Finding which of the 9 crystals of space group Cmmm has a longitudinal speed of sound of 6.3 km/s, within 0.1 km/s, meant calculating the candidates one after the other, which I did with LDA in the unnamed code.

For each candidate, the mean nearest-neighbour distance is known from earlier calculations. Here they are:

```
candidate,mean nearest-neighbour distance (Å)
Al2CoCu,2.415
Al3Fe5,2.393
ZrSi3O8,1.800
WSiGe,2.611
ZrNb3O8,2.017
ZrGe3O8,1.900
ZrHf3O8,2.068
HfWO4,2.006
WMoO4,1.948
```

Among crystals of space group Cmmm, a larger mean nearest-neighbour distance has mostly gone with a lower longitudinal speed of sound in earlier results, which helped decide which candidate to try. The first candidate was ZrNb3O8, with a longitudinal speed of sound of 7.7 km/s. This was too high, which called for a larger mean nearest-neighbour distance. I chose Al3Fe5 at 2.393 Å, and the result was 7.6 km/s. That is too high, so next I took a crystal with a larger mean nearest-neighbour distance: WSiGe, whose mean nearest-neighbour distance is 2.611 Å. It gave 6.4 km/s. This time the result was 6.4 km/s for WSiGe, close enough to 6.3 km/s, and three runs had been enough.